## Progress on adjusting pressure to bring the lattice parameter c of MgAl2GeC (P3m1) to a target value

The question for MgAl2GeC (P3m1) is at which pressure its lattice parameter c reaches 6.2771 Å, within 0.0080 Å. We answer it with r2SCAN calculations in GPAW. We can run the calculation at 0, 1.5, 3, 4.5 and 6 GPa, but not at settings between these values.

The first run, at 0 GPa, gives 6.3230 Å. Our current value was too high. Physics helps here: pressure usually shortens the lattice parameters. That fixes the side of the next setting, 1.5 GPa, and the run there gave 6.2767 Å. The target is met at 1.5 GPa with 6.2767 Å. In total the search needed two runs.